We seek the strain along [110] under uniaxial stress at which Mo (bcc) has a volume per atom of 15.651 Å³, to within 0.006 Å³, and we use r2SCAN in the unnamed code to find it. The setting must come from the list -1, -0.5, 0, +0.5 and +1 %, as these are the only values at which a run is possible.

At +1 %, the starting point, the calculation yields 15.687 Å³. So far the value is too high. Given that stretching a crystal usually gives it more volume, the search turns to 0 %, where the calculation yields 15.623 Å³. Drawing a straight line through the last two results, we expect the target at about +0.44 %. The nearest setting we can use is +0.5 %, which yields 15.655 Å³. With this value inside the tolerance, the search stops. It takes three runs in all.